### Which biaxial strain in the (0001) plane gives Si5Ge4Sn (R3m) the volume per atom we want?

For Si5Ge4Sn (R3m), which biaxial strain in the (0001) plane gives a volume per atom of 22.77 Å³, within 0.06 Å³? I find out by running PBE calculations in VASP. I can only run the calculations at -1.6, -0.8, 0, +0.8 and +1.6 %, so the answer must be picked from these settings.

The first calculation is at 0 %. It gives 23.07 Å³.

With the value too high, I look at what we know: stretching a crystal usually gives it more volume. This points me to −0.8 %, and that run gives 22.78 Å³. Close enough: the search finishes here, after two runs in total.